Searching among crystals of four elements for a crystal with a chosen maximum zone-centre phonon frequency without LO shift

Target for this search: a maximum zone-centre phonon frequency without LO shift of 318.4 cm⁻¹, within 30.0 cm⁻¹, among 12 crystals of four elements. Candidates are calculated in turn with PBE in VASP. Earlier calculations already provide bulk modulus for all candidates, summarised in this table.

```
candidate           bulk modulus (GPa)
Mg2SiSnN4 (I-4)                  144.4
Mg3Cd3SeS5 (P3m1)                 52.8
Sc2GaInN4 (P-42m)                138.6
Y2SiGeO7 (Cm)                    127.8
Cs2Rb2PI (R-3m)                    7.4
SrNbAsO6 (P312)                   97.7
Zn2CdHgS4 (P3m1)                  58.4
Ba2SnPbO6 (P4/mmm)               108.5
AlInB2N4 (Pm)                    177.0
Y2ScInN4 (C2/m)                  164.9
Al2Ga2InSb5 (Imm2)                46.1
Mg2ZnCdO4 (P4/mmm)               145.8
```

Earlier results for crystals of four elements show that those with a higher bulk modulus mostly have a higher maximum zone-centre phonon frequency without LO shift. This guides the choice among the candidates. A first calculation on SrNbAsO6 yields 709.8 cm⁻¹. Since the result is too high, Cs2Rb2PI is chosen next for its lower bulk modulus of 7.4 GPa, and it gives 164.1 cm⁻¹. Next, Al2Ga2InSb5 is chosen, since its bulk modulus of 46.1 GPa lies nearest to the 32.9 GPa given by a straight line through the last two results. It gives 307.0 cm⁻¹. Here the result is within the tolerance around the target 318.4 cm⁻¹, so this is the crystal sought.